# Search for the pressure that gives CdNiO4 (Imma) a target density

The question is at which pressure the density of CdNiO4 (Imma) reaches 5.220 g/cm³, within 0.050 g/cm³. Calculations with PBEsol in VASP answer it. Calculations can be performed at 0, 3, 6 and 9 GPa and at no other setting.

The search starts at 0 GPa. The result is 4.438 g/cm³. The current value is too low. It is known that pressure raises the density. The next setting is chosen on that basis. The run uses 3 GPa. It gives 4.857 g/cm³.

A straight line through the last two runs reaches the target at about 5.6 GPa. The nearest available setting is 6 GPa. It gives 5.185 g/cm³. The condition is fulfilled. No further runs are needed.